Suppose we need a volume per atom of 34.099 Å³, within 0.900 Å³, and have 11 crystals of three elements to choose from. Using PET-OMat-S in UPET, we calculate the volume per atom of one candidate after another. Here are the candidates with their known mean atomic mass:

| candidate | mean atomic mass (u) |
|---|---|
| AlGa3P4 (Amm2) | 45 |
| WMoC2 (P-3m1) | 76 |
| Al3Co2Ir (P4/mmm) | 65 |
| BaMg2Bi2 (P-3m1) | 121 |
| NaSnSb (P4/nmm) | 88 |
| Al2Ni2Cu3 (R3m) | 52 |
| Pt4Bi3Sb5 (R3) | 168 |
| SiGePb2 (R3m) | 129 |
| Ti2AlSn (P6_3/mmc) | 60 |
| Cd2SeS (P6_3mc) | 84 |
| RbIn6Au4 (P-6m2) | 142 |

Among crystals of three elements, a higher mean atomic mass mostly goes with a larger volume per atom, according to earlier results. This helps us choose.

First comes BaMg2Bi2: 35.158 Å³. That is too high, so the next crystal should have a lower mean atomic mass: Cd2SeS, with 84 u. It gives 27.985 Å³. Since the value is too low, the next candidate has a higher mean atomic mass: NaSnSb with 88 u, giving 34.330 Å³. This crystal meets the target within the tolerance, and the search ends after three runs.